Sought: the strain along [001] under uniaxial stress at which SrY2Si2 (P4mm) has a volume per atom of 36.69 Å³, within 0.02 Å³. Calculations with PBE in GPAW. Calculations can be run at -2, -1, 0, +1 and +2 % and at no other settings.

First run at -2 % gives 36.57 Å³. Current value: too low. Because stretching a crystal usually gives it more volume, the search moves to 0 % and obtains 36.81 Å³. A straight line through the last two results points to about -1.0 %. The nearest setting, -1 %, gives 36.69 Å³. The search is complete after three runs, as this result lies within tolerance.